At which strain along [11-20] under uniaxial stress does WSeS (P-3m1) attain a minimum direct gap of 1.708 eV within 0.008 eV? I address this question with PBE+D3(BJ) in VASP. For this question I was limited to -1, 0, +1 and +2 %.

A first calculation at +1 % results in 1.662 eV.

This is too low, and a single run does not show which direction to take, so I run a second calculation at 0 %. It gives 1.713 eV.

This matches the target of 1.708 eV within the tolerance, so I stopped the search after two runs.

An interpolation between the runs places exactly 1.708 eV near +0.10 %.